Let's search 13 crystals of space group P4mm that contain ruthenium for one whose shear modulus comes to 40.9 GPa, within 1.0 GPa, calculating one candidate at a time with SevenNet-l3i5 in SevenNet 0.13.0. From earlier calculations we already know the formation energy of each candidate:

```
candidate      formation energy (eV/atom)
ScTaFeRu                            -0.39
RuWSi3Ge                            -0.27
AlCuIrRu                            -0.18
Al3NiPtRu                           -0.82
Al3NiIrRu                           -0.79
CuPtIrRu                            -0.04
NiCuIrRu                             0.09
TaNb2Ru2W                           -0.17
CuAgIrRu                             0.16
ScNbFeRu                            -0.32
CoNiPtRu3                            0.13
Sc2TaNbFe2Ru2                       -0.36
TiAlPtRu                            -0.93
```

So for crystals of space group P4mm that contain ruthenium, earlier results say the formation energy and the shear modulus mostly rise together. A higher formation energy tends to mean a higher shear modulus, and we pick on that basis. First up is CuAgIrRu, at 64.7 GPa. The value is too high. A crystal with a lower formation energy is taken next, Sc2TaNbFe2Ru2 (-0.36 eV/atom), and gives 41.4 GPa. So the search is over, since this crystal is the one being looked for.